How the pressure sets the mean nearest-neighbour distance of Ba2YCu3O8 (P4/mmm)

The task: find the pressure at which Ba2YCu3O8 (P4/mmm) has a mean nearest-neighbour distance of 2.088 Å, give or take 0.002 Å. Calculations with r2SCAN, run in VASP 6.6.1, will answer it. Before you choose, check which settings are available. The calculations exist only for 0, 2, 4 and 8 GPa.

To begin, a run at 0 GPa yields 2.105 Å. So far the value is too high. Since pressure usually brings the atoms closer together, the next setting should lie on the side this points to, so we try 4 GPa. It gives 2.089 Å. Since this lies within the tolerance, no further runs are needed.